This section describes a search for the biaxial strain in the (001) plane that brings the in-plane stress of Si3N4 (Fd-3m) to -4.686 GPa, within a tolerance of 0.900 GPa. All runs used PET-OMat-S in UPET 0.3.1. The setting can take only the values -1.6, -0.8, +0.8 and +1.6 %, and no other values were available for the calculations.

At +1.6 %, the first calculation yields 8.459 GPa.
At this point the value is too high. It is known that more stretching needs more tensile stress. Following this, we chose -0.8 %, which gives -4.787 GPa.
This is within the tolerance, so the search is complete.